Which share of Cd replaced by Hg gives CdS (rock salt) a volume per atom of 20.79 Å³, within 0.04 Å³? We answer this with r2SCAN calculations in VASP. Here the calculation accepts only a few settings, namely 0, 25, 50, 75 and 100 %.

The first run, at 25 %, gives 20.56 Å³. That is too low, and one run does not show which way to go, so we try 75 %. It gives 20.96 Å³. A linear estimate from the last two runs points to about 54 %. We run at 50 %, the closest setting we have, and get 20.77 Å³. The result matches 20.79 Å³ within the tolerance, which ends the search.

For reference, the table sets out all the runs so far, from first to last.

```
share replaced (%)  volume per atom (Å³)
25                                 20.56
75                                 20.96
50                                 20.77
```